Candidates: 11 nickel-doped crystals. Wanted: a gap between filled and empty levels of 2.80 eV, tolerance 0.10 eV. The gap between filled and empty levels is computed candidate by candidate with HSE06 in the unnamed plane-wave code. Known distances to the site's neighbours from earlier calculations, listed by candidate:

| candidate | crystal structure | defect | mean distance to neighbours (Å) |
|---|---|---|---|
| CuPN2 | I-42d | Ni-doped, cell of 64 atoms | 2.098 |
| PbS | rock salt | Ni-doped, cell of 32 atoms | 2.944 |
| BaSi2 | Pnma | Ni-doped, cell of 24 atoms | 2.387 |
| Ga2O3 | C2/m | Ni-doped, cell of 30 atoms | 1.840 |
| RhP2 | P2_1/c | Ni-doped, cell of 36 atoms | 2.301 |
| Cu3AsS4 | Pmn2_1 | Ni-doped, cell of 32 atoms | 2.217 |
| GeO2 | P4_12_12 | Ni-doped, cell of 24 atoms | 1.773 |
| Ge | P4_32_12 | Ni-doped, cell of 48 atoms | 2.346 |
| GaN | zinc blende | Ni-doped, cell of 32 atoms | 1.937 |
| PbTe | rock salt | Ni-doped, cell of 32 atoms | 3.051 |
| AlN | wurtzite | Ni-doped, cell of 72 atoms | 1.932 |

Among nickel-doped crystals, a larger distance to the site's neighbours mostly goes with a smaller gap between filled and empty levels. This is known from earlier results. The search uses it to pick candidates.

Candidate 1 is Ni-doped Ge. The calculated gap between filled and empty levels is 0.31 eV.

Too low. So the next pick has a smaller distance to the site's neighbours. Ni-doped Ga2O3, with 1.840 Å, gives 3.04 eV.

Drawing a straight line through the last two results gives a distance to the site's neighbours of about 1.884 Å. Ni-doped AlN, at 1.932 Å, is the nearest candidate left. Its result is 2.83 eV.

This crystal fits. The search is complete after three runs.